Calculations with PBE in SIESTA are performed on one candidate at a time to find which of 10 films that contain germanium has an ionisation energy of 6.5 eV, within 0.1 eV. The calculations were carried out on structures that had already been relaxed with PBEsol.

Values of the band gap are available from earlier calculations for all candidates and are collected in the table below.

```
candidate,crystal structure,film,band gap (eV)
Al2SiGeO7(010),Cm,11.8 Å,2.8
CdGeAs2(110),I-42d,8.4 Å,0.6
SiGeO4(100),Pmn2_1,8.4 Å,0.9
GeTe(11-20),R3m,10.4 Å,0.6
Ga2SiGeO7(010),Cm,4.1 Å,1.8
HfGeO4(100),I-4m2,7.7 Å,2.7
Si5Ge4C(100),Imm2,3.7 Å,0.7
GeSb2Te2Se2(0001),R-3m,13.0 Å,0.5
Si3Ge2(001),C2/m,"10.6 Å, H-capped",1.1
MgGeO3(100),–,"11 Å, O at the surface",1.9
```

In earlier results for films that contain germanium, crystals with a larger band gap were mostly found to have a higher ionisation energy, and this was taken into account in choosing the next candidate.

For Si3Ge2(001), the first crystal calculated, the ionisation energy comes out as 4.7 eV. To raise the result, a crystal with a larger band gap is selected: HfGeO4(100) (2.7 eV). Its calculation yields 6.5 eV. This crystal is therefore the one that was sought, and the search was concluded after two runs.